Worked exercise: setting the transverse speed of sound of Zn3CdO4 (Amm2) through the share of Zn replaced by Mg

We wanted to find the share of Zn replaced by Mg at which the transverse speed of sound of Zn3CdO4 (Amm2) came to 2.8 km/s, within 0.1 km/s, and answered this with PBEsol calculations in VASP. Runs could be carried out only at 0, 33.3, 66.7 and 100 %, so the search was restricted to these settings.

The first run, at 0 %, gave 2.2 km/s.

With the first run at the end of the available range and its result too low, every remaining candidate lay on one side. We took 66.7 % next and obtained 2.5 km/s.

The last step went the right way but not far enough, so the next run was made further on, at 100 %. It gave 2.8 km/s.

This fell within the tolerance, so the search was complete after three runs.